We search among 10 crystals that contain oxygen for one with an effective hole mass of 0.189 mₑ within 0.040 mₑ, computing one candidate at a time with LDA in CP2K. A relaxation with HSE06 precedes these calculations and fixes the structures. The following table gives the band gap of the candidates, as obtained in earlier calculations.

| candidate | structure | band gap (eV) |
|---|---|---|
| La2ScInO6 | R-3 | 4.38 |
| Zn2GaNO2 | Cmc2_1 | 1.07 |
| Y2ZnNiO6 | R-3 | 1.27 |
| La2ScGaO6 | C2/m | 3.94 |
| Y3BiSe2O4 | Amm2 | 1.53 |
| YBiSeO2 | Cmcm | 1.28 |
| Cd5S4O | I-4m2 | 0.43 |
| YBi3Se2O4 | Amm2 | 1.14 |
| La2GaAg3O6 | C2/m | 1.89 |
| SnPb3O6 | R-3 | 0.78 |

The choice follows a trend seen in earlier results for crystals that contain oxygen. Those with a larger band gap mostly also have a larger effective hole mass.

1. Candidate one is YBiSeO2, which yields 0.564 mₑ.
2. Since the result is too high, we go to a smaller band gap: Cd5S4O, at 0.43 eV, gives 0.177 mₑ.

With its value inside the tolerance around the target of 0.189 mₑ, this crystal completes the search after two runs.